## Finding a crystal with a chosen band gap among crystals of three elements

Among 11 crystals of three elements, we search for one with a band gap of 4.428 eV within 0.200 eV, calculating each candidate separately with rev-vdW-DF2 in CP2K. The crystal structures had been relaxed with PBEsol before these calculations. For every candidate, the mean atomic mass is known beforehand, as shown below.

```
candidate,structure,mean atomic mass (u)
Ge4PbSe5,I4/mmm,89
Hf3Ta5C8,R-3m,96
Nb2GaC,P6_3/mmc,67
Li2ICl,P4/mmm,44
Si2GeO6,C2,25
HfWC,P3m1,125
Pb3SeS2,P-3m1,127
ScPO4,I4_1/amd,23
Ag5Cl4F,I4/mmm,70
Ga3InN4,Cm,48
Si3GeO8,R-3,24
```

The next candidate was chosen using a trend from earlier results for crystals of three elements: a higher mean atomic mass mostly goes with a smaller band gap.

For the first candidate, Ag5Cl4F, the result is 0.301 eV.

This is too low, so a crystal with a lower mean atomic mass is next: ScPO4, whose mean atomic mass is 23 u. It gives 4.608 eV.

This crystal is therefore the one the search was looking for.